At which share of Mg replaced by Ca does the lattice parameter c of MgHgO2 (R-3m) reach 18.9059 Å, within 0.0400 Å? We answer this with MACE-MPA-0+D3(BJ) calculations in MACE 0.3.16. Runs can be performed at 0, 33.3, 66.7 and 100 %, but not at any intermediate setting.

A first run at 33.3 % gives 18.3402 Å. This is too low, and one run does not show which way to go, so we try 0 %, which gives 18.1089 Å. We reverse direction and run at 66.7 %, obtaining 18.5671 Å. We moved in the right direction but fell short, and try 100 % next. It gives 18.9079 Å. That result meets the target of 18.9059 Å within the tolerance, and we stop after four runs. To hit 18.9059 Å exactly, interpolation suggests a setting of about 99.8 %.